Searching among crystals of space group P4/mmm that contain nickel for a wanted longitudinal speed of sound

The task is to pick, from 9 crystals of space group P4/mmm that contain nickel, the one whose longitudinal speed of sound is 5.12 km/s within 0.03 km/s. We work through the candidates one by one, using EAM in LAMMPS 22 Jul 2025. The table below gives the mean atomic mass of each candidate, which we know beforehand.

| candidate | mean atomic mass (u) |
|---|---|
| Fe4Ni3Pt | 74.3 |
| FeCoNiPt | 92.1 |
| Co9Ni2Pt | 70.2 |
| FeNiPdPt | 104.0 |
| Fe4CoNi5 | 57.6 |
| AlNi | 42.8 |
| FeNiPd2 | 81.8 |
| Fe2CoNi | 57.3 |
| AlNi6Pt | 71.8 |

A useful pattern from earlier results: among crystals of space group P4/mmm that contain nickel, a higher mean atomic mass mostly comes with a lower longitudinal speed of sound. We will use this as a guide.

To begin, we take AlNi6Pt, which gives 4.84 km/s. The result is below the target. Following the rule of thumb, we move to a lower mean atomic mass and choose Fe4CoNi5 (57.6 u), which gives 5.14 km/s. This lies within the tolerance, so the search ends with this crystal.